Search among crystals of three elements for a given volume per atom

This memo covers a search through 17 crystals of three elements for a volume per atom of 13.3 Å³, with a tolerance of 0.5 Å³. I run MACE-MPA-0 calculations in MACE on one candidate at a time.

The mean atomic mass of each candidate is known in advance, as listed here.

| candidate | structure | mean atomic mass (u) |
|---|---|---|
| LiGaGe | P6_3mc | 50 |
| Al3In2N5 | R-3m | 38 |
| Na3BiO4 | P2/c | 43 |
| Cr3CuC | Pm-3m | 46 |
| AlHO2 | R3m | 15 |
| ZrHf3N4 | Pm-3m | 85 |
| CdZnS2 | P-4m2 | 60 |
| BaPdSe3 | P6_3/mmc | 96 |
| Ti3VO8 | C2/m | 27 |
| Mg5ZnS6 | Cmmm | 32 |
| TaNiSi2 | I4/mmm | 74 |
| ZnGeN2 | R-3m | 42 |
| LiGa2Ir | Heusler | 85 |
| Ni2CuRu2 | C2/m | 77 |
| MnCuHg2 | P4/mmm | 130 |
| CuSnO3 | R3c | 46 |
| MgZn3O4 | Cm | 36 |

My choice follows a trend from earlier results for crystals of three elements: a higher mean atomic mass mostly means a larger volume per atom. I began with MgZn3O4. Its volume per atom comes out as 12.3 Å³. Since the result is below the target, I picked a crystal with a higher mean atomic mass: Na3BiO4, at 43 u. It gives 13.7 Å³. That is within tolerance of the target, so this is the crystal the search was for.